Among 14 crystals that contain lithium, one with a formation energy of -0.53 eV/atom, to within 0.08 eV/atom, is sought. Each candidate is calculated in turn with PBE in VASP. Known values of the mean atomic mass for all candidates are given below.

```json
[
  {"candidate": "Li2MgPb (Heusler)", "mean atomic mass (u)": 61},
  {"candidate": "Li2GdIn (Heusler)", "mean atomic mass (u)": 71},
  {"candidate": "Li2Mn3CoO8 (R-3m)", "mean atomic mass (u)": 26},
  {"candidate": "Ba2NaLiPd2H6 (P-3m1)", "mean atomic mass (u)": 44},
  {"candidate": "Na2LiInP2 (P-4m2)", "mean atomic mass (u)": 38},
  {"candidate": "Li2MgCd (Heusler)", "mean atomic mass (u)": 38},
  {"candidate": "LiAg (CsCl type)", "mean atomic mass (u)": 57},
  {"candidate": "Na2LiNbO4 (P-6m2)", "mean atomic mass (u)": 26},
  {"candidate": "LiLu4Mn3Sn4 (Cm)", "mean atomic mass (u)": 112},
  {"candidate": "LiEr4Fe (F-43m)", "mean atomic mass (u)": 122},
  {"candidate": "LiInNi2F8 (I422)", "mean atomic mass (u)": 33},
  {"candidate": "KLiTa2O6 (Cmmm)", "mean atomic mass (u)": 50},
  {"candidate": "LiLaNi (P-62m)", "mean atomic mass (u)": 68},
  {"candidate": "LiCuPO4 (R-3)", "mean atomic mass (u)": 24}
]
```

Earlier data on crystals that contain lithium show that the formation energy is mostly higher where the mean atomic mass is higher. This holds for crystals that contain lithium and directs the search.

For Ba2NaLiPd2H6, the first candidate, the formation energy comes out as -0.43 eV/atom. The result exceeds the target. Na2LiInP2, whose mean atomic mass is lower at 38 u, follows and gives -0.48 eV/atom. This crystal meets the target of -0.53 eV/atom, so the search stops here.